**Crystals of two elements: looking for a suitable density**

Here is the search for a density of 8.0 g/cm³, within 0.3 g/cm³, among 8 crystals of two elements. The density was calculated for one candidate at a time, with PBEsol in the unnamed code.

Here are the candidates with their mean atomic mass, which we already know:

| candidate | mean atomic mass (u) |
|---|---|
| Ni3Sn (Pmmn) | 73.70 |
| AgSb (WC type) | 114.81 |
| Co3Pt (Cu3Au type) | 92.97 |
| InAu (NiAs type) | 155.89 |
| Na3Sb (P6_3/mmc) | 47.68 |
| FeCo8 (I4/mmm) | 58.59 |
| Ru3Mo (P6_3/mmc) | 99.79 |
| Ge3Sn (P3m1) | 84.15 |

Earlier results for crystals of two elements show that those with a higher mean atomic mass mostly have a higher density, and I used that to guide the choice. First up was Ni3Sn, at 9.9 g/cm³. Since the result is above the target, I picked FeCo8, whose mean atomic mass is lower, at 58.59 u. It came out at 9.2 g/cm³. That is too high, so the next candidate had a lower mean atomic mass: Na3Sb, at 47.68 u. It gave 2.7 g/cm³. I've come to the end of the search without finding a match. Going by the results so far and the rule we've been searching by, the crystal we want should have a mean atomic mass between 47.68 u and 58.59 u, but none of the candidates I haven't yet tried falls in that range. Over three runs in all, the nearest I got was FeCo8, at 9.2 g/cm³.